The task is to find, among 11 crystals of three elements, one whose Debye temperature is 173.2 K within 20.0 K. Candidates are calculated one by one with r2SCAN, using VASP.

Earlier calculations give the mean nearest-neighbour distance of each candidate, as listed in the following table.

```json
[
  {"candidate": "GaAl3N4", "structure": "Cm", "mean nearest-neighbour distance (Å)": 1.8934},
  {"candidate": "K4CdAs2", "structure": "R-3m", "mean nearest-neighbour distance (Å)": 2.9953},
  {"candidate": "KTaO2", "structure": "P6_3/mmc", "mean nearest-neighbour distance (Å)": 2.2710},
  {"candidate": "Mo3PC2", "structure": "R32", "mean nearest-neighbour distance (Å)": 2.2452},
  {"candidate": "In4SbP3", "structure": "P-43m", "mean nearest-neighbour distance (Å)": 2.6093},
  {"candidate": "K4I3Cl", "structure": "Pm-3m", "mean nearest-neighbour distance (Å)": 3.4717},
  {"candidate": "Al2AsP", "structure": "R3m", "mean nearest-neighbour distance (Å)": 2.3922},
  {"candidate": "GaIn5N6", "structure": "P31m", "mean nearest-neighbour distance (Å)": 2.0729},
  {"candidate": "SrCaO2", "structure": "P-3m1", "mean nearest-neighbour distance (Å)": 2.4885},
  {"candidate": "BaAlGe", "structure": "P-6m2", "mean nearest-neighbour distance (Å)": 2.8796},
  {"candidate": "CdGeP2", "structure": "I-42d", "mean nearest-neighbour distance (Å)": 2.3934}
]
```

Previous results for crystals of three elements indicate that a larger mean nearest-neighbour distance mostly comes with a lower Debye temperature. Candidates are chosen with this in mind.

The first candidate is In4SbP3, whose Debye temperature comes out at 269.8 K. Above the target as it is, this result calls for a crystal with a larger mean nearest-neighbour distance. The choice falls on K4CdAs2, with 2.9953 Å, which gives 171.8 K. Since this falls within the tolerance, the search is complete and this crystal is the answer.